At what biaxial strain in the (10-10) plane does the volume per atom of AlGaPN (P3m1) reach 15.06 Å³ within 0.03 Å³? Runs with LDA in SIESTA 5.4.2 settle this. Calculations are available only at -3, -2, -1 and 0 %, so the answer must be chosen from these settings.

The first run, at 0 %, gives 15.21 Å³.

Because stretching a crystal usually gives it more volume, a value that is too high calls for a move to -2 %. That setting gives 14.87 Å³.

A straight line through the last two runs reaches the target near -0.9 %. The nearest available setting, -1 %, gives 15.05 Å³.

This meets the target of 15.06 Å³ within the tolerance, and no further runs are needed.